Tuning the in-plane stress of WMoSe2S2 (P3m1) by biaxial strain in the (0001) plane

Calculations with r2SCAN+rVV10 in the unnamed plane-wave code determine the biaxial strain in the (0001) plane at which the in-plane stress of WMoSe2S2 (P3m1) comes to -5.547 GPa, within 0.500 GPa. The available settings are limited to -2, -1, +1 and +2 %.

The run at +2 % comes first and gives 4.926 GPa. So far the value was too high. The next setting, -1 %, lies on the side indicated by the fact that more stretching needs more tensile stress. Its result was -2.741 GPa. A linear estimate from the last two results puts the target near -2.1 %. The closest setting is -2 %, which gives -5.684 GPa. The target of -5.547 GPa is met within the tolerance, and the search is complete.